# Searching crystals that contain boron for a wanted band gap on the k-point mesh

We have 10 crystals that contain boron. We want one with a band gap on the k-point mesh of 2.91 eV, give or take 0.10 eV. Each candidate is calculated in turn with PBE+U in VASP 6.6.1. A gap below 0.1 eV counts as zero.

For each candidate, the mean atomic mass is already known:

| candidate | structure | mean atomic mass (u) |
|---|---|---|
| Mn2BO4 | P2_1/c | 26.4 |
| Eu3CrB7 | Cmcm | 53.0 |
| LuMn4B3O10 | Cm | 32.6 |
| Li2Fe2B2O7 | P-31c | 19.9 |
| CaCo2B2O7 | R3c | 24.3 |
| Eu6Mg23B | Fm-3m | 49.4 |
| EuB4O7 | Pmn2_1 | 25.6 |
| GdCo4B | P6/mmm | 67.3 |
| BaGd2B18 | P4/mmm | 30.8 |
| GdTm3Co14B6 | P6/mmm | 64.7 |

Earlier results on crystals that contain boron help here. Where the mean atomic mass is higher, the band gap on the k-point mesh is mostly smaller. The next candidate is chosen on this basis.

The first candidate is BaGd2B18. Its band gap on the k-point mesh comes out as 0.00 eV.

Below the target, so we move to a lower mean atomic mass. CaCo2B2O7 (24.3 u) yields 0.32 eV.

The last result is too low. So the next candidate has a lower mean atomic mass: Li2Fe2B2O7, at 19.9 u. It gives 2.99 eV.

This is the crystal we wanted. No further candidates are needed.